This section locates, by PBEsol calculations in Quantum ESPRESSO 7.5, the pressure for which the volume per atom of ZrTaCu2 (P4mm) equals 15.101 Å³ within 0.030 Å³. Calculations are available only at 0, 2, 4 and 6 GPa.

The calculation at 0 GPa, the starting point, gives 15.610 Å³.

The value so far is too high. Since pressure lowers the volume per atom, the next run used 2 GPa, which gave 15.425 Å³.

A straight line through the last two runs reaches the target at about 5.5 GPa. The nearest available setting, 6 GPa, gives 15.088 Å³.

The target of 15.101 Å³ is thus met within the tolerance, and the search stops here.